## A target electron affinity among single layers that contain selenium

We're looking among 15 single layers that contain selenium for one with an electron affinity of 5.372 eV, give or take 0.060 eV. Each candidate is calculated with LDA in VASP, one after the other. The structures weren't relaxed again. They had been relaxed with PBE+D3(BJ) before.

From earlier calculations, we already know the band gap of each candidate:

| candidate | band gap (eV) |
|---|---|
| Bi2Sb2Te3Se3 | 0.36 |
| GeSn2Se6 | 0.36 |
| Hf3SeS5 | 0.92 |
| GaInSeS | 1.20 |
| Mo2SeS3 | 1.71 |
| GeAsSe | 1.81 |
| Sb2Se3 | 0.71 |
| Bi4Te5Se | 0.83 |
| As2Se3 | 1.36 |
| As4Se3S3 | 0.79 |
| InSe | 1.53 |
| PtSe2 | 1.27 |
| BiSbTe2Se | 0.69 |
| TiSnSe4 | 0.00 |
| ZrHf2Se6 | 0.35 |

For single layers that contain selenium, the band gap and the electron affinity have mostly moved in opposite directions in earlier results: a larger band gap, a smaller electron affinity. That tells us where to look next.

Let's begin with Bi2Sb2Te3Se3. Its electron affinity is 5.055 eV.

The value is below the target, so we move to TiSnSe4, with its smaller band gap of 0.00 eV. It gives 5.594 eV.

Fitting a straight line through the last two results gives a band gap near 0.15 eV. We pick ZrHf2Se6, at 0.35 eV, the nearest one left, and get 5.341 eV.

So this crystal is the match, and the search ends after three runs.